We seek the share of Pt replaced by Pd at which Pt4Si3Ge (Pm) has a lattice parameter b of 3.616 Å, to within 0.008 Å. The lattice parameter b is calculated with PET-OMat-S using UPET. Consider only 0, 25, 50, 75 and 100 %, since runs at any other setting are not possible here.

The first run, at 75 %, gives 3.580 Å.

The value is below the target, and a single point gives no direction. We therefore try 50 %, which gives 3.615 Å.

The tolerance is satisfied, and the search is complete.